## Biaxial strain in the (001) plane needed for a target mean nearest-neighbour distance in HfNbN2 (Cm)

Target: mean nearest-neighbour distance of HfNbN2 (Cm) at 2.217 Å ± 0.001 Å. Variable: biaxial strain in the (001) plane. Method PET-MAD-S 1.6, program UPET. Runs are available only at -1, 0, +1 and +2 %.

Initial setting -1 %, result 2.194 Å. The result is too low, and stretching a crystal usually moves its atoms apart. That points to +1 %, which was run next and gives 2.211 Å.

Estimate by straight line: +1.7 %. Next run at +2 %: 2.216 Å. This is within the tolerance around the target of 2.217 Å, so the search ends here after three runs.